For HfSi4GeN8 (I-4), which biaxial strain in the (001) plane gives a density of 5.204 g/cm³ within 0.007 g/cm³? Calculations with PBE in VASP answer this. We can run at -4.5, -3, -1.5 and 0 % and at no other setting.

At 0 %, the first calculation gives 5.159 g/cm³. The last result was too low. The next step follows because stretching a crystal usually lowers its density. It is -1.5 %, which gives 5.199 g/cm³. The result is close enough to 5.204 g/cm³. The search ends here, after two runs.